The question is which of 10 crystals that contain zirconium has a minimum direct gap of 4.817 eV, within 0.200 eV. I answer it by calculating the candidates one after another with PW91 in GPAW 26.7.0.

Earlier calculations already provide the mean nearest-neighbour distance of each candidate. I list these values here.

<table>
<tr><th>candidate</th><th>mean nearest-neighbour distance (Å)</th></tr>
<tr><td>ZrZnF6 (Fm-3m)</td><td>2.0172</td></tr>
<tr><td>BaZrO3 (cubic perovskite)</td><td>2.2840</td></tr>
<tr><td>SrZrTiPbO6 (F-43m)</td><td>2.1624</td></tr>
<tr><td>Zr3HfO8 (P-4m2)</td><td>2.0713</td></tr>
<tr><td>SrCaZrTiO6 (F-43m)</td><td>2.1461</td></tr>
<tr><td>ZrSiC2 (P3m1)</td><td>1.9904</td></tr>
<tr><td>ZrSiO4 (F-43m)</td><td>1.6924</td></tr>
<tr><td>Li2ZrWO6 (R3)</td><td>1.9619</td></tr>
<tr><td>SrZrN2 (R-3m)</td><td>2.3709</td></tr>
<tr><td>ZrSe2 (P4_2/nmc)</td><td>2.6935</td></tr>
</table>

Among crystals that contain zirconium, earlier results show that a larger mean nearest-neighbour distance mostly goes with a smaller minimum direct gap. I let this guide which candidate to try.

I started with Zr3HfO8. Its minimum direct gap comes out as 4.152 eV. The value is below the target. I therefore chose ZrSiC2, with its smaller mean nearest-neighbour distance of 1.9904 Å, and got 0.808 eV. Against the rule of thumb, ZrSiC2 took the result further from the target. The mean nearest-neighbour distance is clearly not the only factor, and the search goes on. Since the result is too low, I moved to ZrSiO4, whose mean nearest-neighbour distance is smaller at 1.6924 Å. The result is 4.934 eV. I therefore ended the search here, since this is the crystal I set out to find.